Task: find the biaxial strain in the (100) plane at which the density of Ta2O5 (Cmmm) reaches 7.446 g/cm³, within 0.020 g/cm³. Calculations with vdW-DF-cx in SIESTA 5.4.2 answer this. The available settings are limited to 0, +1.2, +2.4 and +3.6 %. No other values can be run.

A first calculation at 0 % yields 7.563 g/cm³. The current value is too high, and stretching a crystal usually lowers its density. The search therefore moves to +2.4 %. The result there is 7.332 g/cm³. A straight-line estimate gives about +1.2 %. The nearest setting, +1.2 %, yields 7.447 g/cm³. The result lies within the tolerance, and no further runs are needed.